### Screening crystals of two elements for a target band gap

This search covers 10 crystals of two elements. The aim is a band gap of 7.2 eV, with a tolerance of 0.2 eV, and the band gap is computed with optB88-vdW in Quantum ESPRESSO for one candidate at a time. Before these calculations, the structures had already been relaxed with r2SCAN.

The candidates and their known mean atomic mass are listed in the table.

```
candidate    structure  mean atomic mass (u)
AuCl          I4_1/amd                 116.2
Nb3Pt            Pm-3n                 118.4
TaGe       zinc blende                 126.8
GeSn       zinc blende                  95.7
In2O3             Pbcn                  55.5
SbF3             Fm-3m                  44.7
CaF2          fluorite                  26.0
BiF3             Fm-3m                  66.5
Ga2O3             Pbcn                  37.5
MoP2            Cmc2_1                  52.6
```

We let earlier results guide the search. For crystals of two elements, those with a higher mean atomic mass have mostly shown a smaller band gap.

1. Our first calculation was for BiF3. Its band gap is 4.2 eV.
2. That is too low, so the next candidate should have a lower mean atomic mass. We chose CaF2, whose mean atomic mass is 26.0 u, and it gives 7.3 eV.

The result lies close enough to 7.2 eV, which makes this crystal the one we wanted. The search ended after two runs.